One at a time, 14 single layers are calculated with r2SCAN in the unnamed code until one has an in-plane Young's modulus of 81 N/m, within 3 N/m.

For each candidate, the mean nearest-neighbour distance is known from earlier calculations:

| candidate | mean nearest-neighbour distance (Å) |
|---|---|
| ZrSnP2Cl2 | 2.45 |
| SiSn3Se4S4 | 2.50 |
| BN | 1.44 |
| NbWTe4 | 2.74 |
| PbSnS2 | 2.59 |
| HfTiSe4 | 2.59 |
| GaTe | 2.55 |
| AlGaSeS | 2.37 |
| ZrS3 | 2.34 |
| ZrMoP2Cl2 | 2.46 |
| AlGa5Se3S3 | 2.39 |
| PbBr2 | 3.06 |
| InTe | 2.82 |
| PbI2 | 3.26 |

The choice is guided by earlier results for single layers: where the mean nearest-neighbour distance is larger, values of in-plane Young's modulus are mostly lower.

1. For ZrSnP2Cl2, the first candidate, the in-plane Young's modulus is 38 N/m.
2. Too low. Moving to a smaller mean nearest-neighbour distance, the next candidate is ZrS3 (2.34 Å), which yields 92 N/m.
3. A linear estimate from the last two results points to a mean nearest-neighbour distance of about 2.36 Å. The nearest remaining candidate is AlGaSeS, at 2.37 Å, which gives 81 N/m.

This is the crystal that was looked for, and the search ends.